We sought, among 10 crystals of three elements, a crystal with an elastic constant C11 of 108 GPa to within 6 GPa. Candidates were calculated one after another with PBEsol using VASP. As a starting point, the table below lists the volume per atom of each candidate as obtained in earlier calculations.

| candidate | structure | volume per atom (Å³) |
|---|---|---|
| TaTlPt | half-Heusler | 20.27 |
| In2SbP | P-4m2 | 29.79 |
| TiGaNi2 | Heusler | 12.25 |
| In3AsP2 | I-4m2 | 26.31 |
| NbCoSi | half-Heusler | 14.40 |
| AlNO4 | I-4 | 10.91 |
| Sr2CaSe3 | P-3m1 | 28.33 |
| Mg2SeS | R3m | 24.27 |
| YAu2Sn | Heusler | 20.76 |
| MgCdS2 | P3m1 | 23.69 |

Earlier results for crystals of three elements show that those with a larger volume per atom mostly have a lower elastic constant C11. This trend was used to guide the choice among the candidates.

The search started with NbCoSi, whose elastic constant C11 comes out as 363 GPa. As the result exceeds the target, we turned to a crystal with a larger volume per atom, namely In2SbP (29.79 Å³), which yields 90 GPa. Fitting a straight line to the last two points, the target corresponds to a volume per atom near 28.78 Å³. Sr2CaSe3, at 28.33 Å³, is the nearest candidate left and yields 85 GPa. The value for Sr2CaSe3 departs further from the target, against the expected trend, so the volume per atom evidently does not determine the outcome alone. With the value below the target, the search moved to In3AsP2, a crystal with a smaller volume per atom (26.31 Å³), which gives 110 GPa. With the tolerance met, this crystal is identified as the one sought.